# Finding the biaxial strain in the (111) plane that gives NbNiSi (half-Heusler) a prescribed volume per atom

Calculations with LDA in GPAW are used to determine the biaxial strain in the (111) plane at which the volume per atom of NbNiSi (half-Heusler) equals 14.062 Å³, within 0.020 Å³. The settings at which a calculation may be performed are restricted to -2.25, -1.5, -0.75 and 0 %.

At 0 %, the calculation yields 14.384 Å³. It is known that stretching a crystal usually gives it more volume. With the current value too high, the setting is therefore moved to -1.5 %, and 14.165 Å³ is obtained. If the last two points are joined by a straight line, the target is met at roughly -2.21 %. At -2.25 %, the nearest setting that can be used, the result is 14.070 Å³. Since this lies within the tolerance, no further run is needed.